I search 11 crystals of four elements for a minimum direct gap of 0.81 eV, within 0.20 eV, calculating each candidate in turn with revPBE in GPAW. Before these calculations, I relaxed the crystal structures with LDA.

I start from the known mean atomic mass of the candidates, listed here.

| candidate | structure | mean atomic mass (u) |
|---|---|---|
| HfSiN2O | Cc | 50.1 |
| SrCaHf2O6 | Imm2 | 58.1 |
| Mg3Cd4HgSe8 | Pm | 84.7 |
| K5AuBiP | P6_3mc | 79.1 |
| K5AuAsP | P6_3mc | 62.3 |
| SiGeN2O | Cc | 28.9 |
| ZnCd2SeS2 | Cm | 72.2 |
| Na2Ag2TeSe | P4mm | 78.0 |
| TiSiN2O | Cc | 24.0 |
| Bi5SbTe5Se4 | Cm | 141.4 |
| SrCaSn2O6 | Imm2 | 46.1 |

The choice follows what earlier results show for crystals of four elements, namely that the minimum direct gap tends to fall as the mean atomic mass rises. I start with TiSiN2O, which gives 2.64 eV. The result is above the target. Next is K5AuAsP, with a higher mean atomic mass of 62.3 u, which gives 0.87 eV. This crystal meets the target, and I end the search.